Target: an elastic constant C44 of 18.97 GPa, within 4.00 GPa. Candidates: 15 crystals with the spinel structure. Method: MACE-MPA-0 in MACE, one candidate per run. For each candidate, the mean nearest-neighbour distance from earlier calculations is as follows:

| candidate | mean nearest-neighbour distance (Å) |
|---|---|
| CaFe2Se4 | 2.51 |
| Ni2CuTe4 | 2.57 |
| Ga2CuO4 | 2.00 |
| V2HgS4 | 2.46 |
| In2CdO4 | 2.22 |
| CaY2Se4 | 2.85 |
| La2CdS4 | 2.72 |
| Mg2SiO4 | 1.80 |
| Hf2SiN4 | 1.92 |
| Al2CuO4 | 1.94 |
| Cd2SnO4 | 2.10 |
| Zr2SiN4 | 1.93 |
| In2CuO4 | 2.10 |
| Lu2ZnS4 | 2.48 |
| ZnIn2O4 | 2.10 |

In earlier results for crystals with the spinel structure, those with a larger mean nearest-neighbour distance mostly have a lower elastic constant C44. The choice of candidate follows this trend.

Candidate one is In2CuO4, at 50.63 GPa. Too high, so the search moves to a larger mean nearest-neighbour distance and takes V2HgS4 (2.46 Å), which yields 31.35 GPa. Drawing a straight line through the two latest points gives a mean nearest-neighbour distance near 2.69 Å, so La2CdS4 (2.72 Å) is next. It gives 18.78 GPa. This is the crystal the search was looking for.